### Search among crystals of two elements for a target maximum zone-centre phonon frequency without LO shift

Which of 13 crystals of two elements has a maximum zone-centre phonon frequency without LO shift of 252 cm⁻¹, within 20 cm⁻¹? Candidates were calculated one at a time with PBEsol in VASP. The table below lists the known mean atomic mass of each candidate.

```
candidate	mean atomic mass (u)
Si3Sb4 (P-43m)	81.6
BaBi3 (Cu3Au type)	191.1
CuW (P4/nmm)	123.7
Ta7Ir (Pm-3)	182.4
YbTe (rock salt)	150.3
Sc2O3 (C2/m)	27.6
WSe3 (P4/nmm)	105.2
LaIn (CsCl type)	126.9
SiO2 (P3_121)	20.0
TaMo3 (Cmmm)	117.2
Ti7Ir (Pm-3)	65.9
SiGe7 (Pmm2)	67.1
Pd4Mo (I4/m)	104.3
```

For crystals of two elements, a higher mean atomic mass had mostly gone with a lower maximum zone-centre phonon frequency without LO shift in earlier results, and this was used to decide which candidate to try.

The calculation for BaBi3, taken first, gave 113 cm⁻¹.

Too low, so the search moved to a lower mean atomic mass, choosing YbTe at 150.3 u. It gave 112 cm⁻¹.

With YbTe, the result moved away from the target despite its mean atomic mass. The rule of thumb did not hold here, and the search went on. Since the value fell short of the target, CuW, with its lower mean atomic mass of 123.7 u, was taken next, giving 225 cm⁻¹.

Drawing a straight line through the last two results gave a mean atomic mass of about 117.3 u. TaMo3, at 117.2 u, was closest among those left and gave 259 cm⁻¹.

This was the crystal that was sought, and the search stopped after four runs.